# Search for the thickness of a film with (110) faces that gives InAs (zinc blende) the wanted mean nearest-neighbour distance

Using MACE with MACE-MPA-0, a series of runs for InAs (zinc blende) was made to locate the thickness of a film with (110) faces that gives a mean nearest-neighbour distance of 2.6639 Å to within 0.0009 Å. At 6.6, 10.9, 15.3 and 19.7 Å, and at no other setting, runs could be performed.

At 6.6 Å, the initial value is 2.6454 Å. The first run was made at one end of the available range, and its result was too low. Only settings on one side of it therefore remain, and the next run uses 15.3 Å, which gives 2.6601 Å. Moving in the same direction but further, to 19.7 Å, yields 2.6643 Å. Since this is within the tolerance, no further runs are needed, and the search is complete after three runs.